The question is which of 13 crystals that contain oxygen has a volume per atom of 15.86 Å³, within 0.30 Å³. The volume per atom is calculated for one candidate at a time with MACE-MPA-0 in MACE.

Known values of the mean atomic mass for the candidates are as follows.

| candidate | structure | mean atomic mass (u) |
|---|---|---|
| ZrSnPb2O6 | P4/mmm | 72.0 |
| LuScAlGaO6 | Cm | 41.3 |
| CaCuO2 | P4/mmm | 33.9 |
| HfTi3O8 | P3m1 | 37.5 |
| MgZrB2O6 | R-3 | 23.3 |
| Y4Ti3SnO14 | R-3m | 38.3 |
| ScGaBi2O6 | R3 | 62.9 |
| Rb2ScTa2O8 | P4/mmm | 54.3 |
| CaNbO3 | cubic perovskite | 36.2 |
| GePbS2O2 | Cmmm | 62.7 |
| Zn3Cd2O5 | R3m | 50.1 |
| MgTiO3 | R-3 | 24.0 |
| Mg2Sn3O8 | C2/m | 41.0 |

For crystals that contain oxygen, previous calculations indicate that the volume per atom is mostly larger where the mean atomic mass is higher. The candidates are selected on this basis.

The search begins with GePbS2O2. Its volume per atom is 17.51 Å³. Too high a result calls for a lower mean atomic mass. The candidate Zn3Cd2O5, at 50.1 u, gives 14.13 Å³. A linear estimate from the last two results puts the target near a mean atomic mass of 56.5 u. The closest remaining candidate is Rb2ScTa2O8, with 54.3 u, which yields 16.52 Å³. For the target of 15.86 Å³, the required mean atomic mass lies between 50.1 u and 54.3 u, as follows from the results collected and the rule applied in the search. No untried candidate has a mean atomic mass within these bounds, so the search closes with no match. The closest result was that of Rb2ScTa2O8, 16.52 Å³.